At which biaxial strain in the (110) plane does the volume per atom of Ba2ZrSnO6 (P4/mmm) hit 14.9 Å³, within 0.1 Å³? We find out by running PBEsol calculations in VASP. For this study, runs are limited to 0, +1.2, +2.4 and +3.6 %, with nothing in between.

The first run, at 0 %, gives 14.3 Å³. So far the result is too low. We know that stretching a crystal usually gives it more volume, so that points to +1.2 % as the next setting. It gives 14.6 Å³. The straight line through the two most recent runs hits the target around +2.4 %. At +2.4 %, the nearest available setting, we get 14.8 Å³. That result is within the tolerance, which wraps up the search after three runs.

All of the runs mentioned so far are summarised below, in the sequence in which they were made.

| strain (%) | volume per atom (Å³) |
|---|---|
| 0 | 14.3 |
| 1.2 | 14.6 |
| 2.4 | 14.8 |